Using G0W0+BSE in VASP, we calculate the refractive index at 589 nm with excitons of 9 crystals that contain sulfur one by one until one reaches 2.268, within 0.020. All structures were first relaxed with PBEsol. Only then were the listed properties calculated, with a different method.

Each candidate's mean atomic mass is known from the start and appears in the following table.

| candidate | structure | mean atomic mass (u) |
|---|---|---|
| MgS | wurtzite | 28.2 |
| TaCu3S4 | P-43m | 62.5 |
| AlAgS2 | I-42d | 49.7 |
| Y2S3 | P-3m1 | 54.8 |
| MgZnS2 | P-4m2 | 38.5 |
| Al2Ag2S3O | C2 | 47.7 |
| Ca2MgS3 | Immm | 33.4 |
| ZnS | wurtzite | 48.7 |
| NbCu3S4 | P-43m | 51.5 |

Earlier data on crystals that contain sulfur show a tendency that helps here. Those with a higher mean atomic mass mostly also have a higher refractive index at 589 nm with excitons, and the next candidate is chosen accordingly. For TaCu3S4, the first candidate, the calculated refractive index at 589 nm with excitons is 2.754. That is too high, so the next candidate has a lower mean atomic mass: MgZnS2, with 38.5 u. It gives 2.261. The search ends with this crystal, after two runs.